Here we search for the strain along [100] under uniaxial stress that brings the minimum direct gap of BaPb3O4 (I4mm) to 2.095 eV within 0.009 eV, using PBEsol in GPAW. The structures used here had already been relaxed with another method, r2SCAN. Keep in mind that runs are possible only at -0.75, 0, +0.75 and +1.5 %.

The starting run at 0 % comes out at 2.152 eV. The value is above the target, but one run does not show the direction. So we try +1.5 %, which gives 2.024 eV. Drawing a straight line through the last two points, we expect the target at about +0.67 %. At +0.75 %, the nearest setting we can use, the result is 2.090 eV. This matches the target of 2.095 eV within the tolerance, so the search stops after three runs.

Here are the runs from this section once more, in the order in which they were done.

| strain (%) | minimum direct gap (eV) |
|---|---|
| 0 | 2.152 |
| 1.5 | 2.024 |
| 0.75 | 2.090 |